# Determining the share of In replaced by Sc needed for a given density of GaInN2 (Cm)

In this example we ask at which share of In replaced by Sc the density of GaInN2 (Cm) reaches 6.1 g/cm³, within 0.1 g/cm³. We answer the question with calculations using PET-MAD-S 1.6 in UPET. Only the settings 0, 25, 50, 75 and 100 % are available for the calculations.

At 100 %, the calculated value is 4.8 g/cm³.
With the first run at an end of the range and its result too low, the remaining candidates lie on one side. 50 % is run next and gives 5.6 g/cm³.
If we draw a straight line through the last two runs, it meets the target at roughly 19 %. We therefore take the nearest available setting, 25 %, and obtain 6.1 g/cm³.
This is within the tolerance of the target, so the search ends here after three runs.